The study seeks the pressure at which TaNbO5 (Pm) has a volume per atom of 13.4 Å³, within 0.1 Å³. We run LDA in Quantum ESPRESSO to find it. Runs are available at 0, 4, 8 and 12 GPa and at no other setting.

Our first run uses 12 GPa and returns 11.5 Å³.
It is known that pressure lowers the volume per atom. As the present result is too low, the search continues with 4 GPa and finds 13.1 Å³.
The value moves toward the target without reaching it, so the next run goes further, to 0 GPa, and yields 13.4 Å³.
The result lies within the tolerance, which ends the search after three runs.